Selecting from crystals that contain copper by formation energy

The question is which of 9 crystals that contain copper has a formation energy of 0.29 eV/atom, within 0.07 eV/atom. The formation energy is calculated for one candidate at a time with SevenNet-0 in SevenNet 0.13.0.

For each candidate, the mean nearest-neighbour distance is already known from earlier calculations:

| candidate | structure | mean nearest-neighbour distance (Å) |
|---|---|---|
| Ni4CuSn5 | P4/m | 2.7640 |
| CuW | R-3m | 2.6984 |
| LaScCu2O4 | C2/m | 1.9360 |
| CuAgHgSnSe4 | Aem2 | 2.5389 |
| ZnCuSn2O6 | R3 | 2.0479 |
| Ni2CuAg3Sn2 | P-4m2 | 2.7532 |
| CuMo3 | R-3m | 2.6668 |
| GaCuO2 | P6_3/mmc | 1.9042 |
| LiGaInCuO4 | P3m1 | 1.9007 |

Guiding the choice is a trend seen in earlier results for crystals that contain copper, where a larger mean nearest-neighbour distance mostly goes with a higher formation energy.

The first candidate is CuMo3, with a formation energy of 0.20 eV/atom.

Too low. Next comes CuW, whose mean nearest-neighbour distance is larger, at 2.6984 Å, and its result is 0.28 eV/atom.

Thus the crystal being looked for is found after two runs.